# Finding the biaxial strain in the (10-10) plane that gives SiO2 (P6_222) a target in-plane stress

The target is an in-plane stress of 4.49 GPa for SiO2 (P6_222), with a tolerance of 0.50 GPa. We vary the biaxial strain in the (10-10) plane and compute each setting with PBEsol in GPAW 26.7.0. We restrict the calculations to the settings -2.4, -1.2, +1.2 and +2.4 %, since the setup admits no others.

We begin with a run at +1.2 %. It gives 2.39 GPa.

So far the value is too low. We know that more stretching needs more tensile stress. The next run therefore uses +2.4 % and returns 4.77 GPa. This lies within the tolerance, and the search ends after two runs.